Runs with PBEsol in VASP are used to find the biaxial strain in the (11-20) plane at which TaW2Mo3N6 (P3m1) reaches a volume per atom of 11.89 Å³. A deviation of up to 0.01 Å³ is accepted. Runs are possible only at -0.75, 0, +0.75 and +1.5 %.

The search begins with a run at 0 %, which gives 11.78 Å³. The current value is too low. The next setting follows from physics, because stretching a crystal usually gives it more volume. We choose +1.5 %. It yields 11.89 Å³. This is within the tolerance of the target, 11.89 Å³. The search ends here, after two runs.